I looked for the biaxial strain in the (10-10) plane at which SiC (wurtzite) has an in-plane stress of 6.8 GPa, within 0.7 GPa. The runs used Vashishta in LAMMPS 22 Jul 2025. We can only run it at -1.5, -0.75, +0.75 and +1.5 %.

I began with a run at -0.75 %. It came out at -3.3 GPa. The value so far is too low. We know that more stretching needs more tensile stress. So I tried +1.5 % next. It gives 6.3 GPa. This lies within the tolerance of the target. The search took two runs.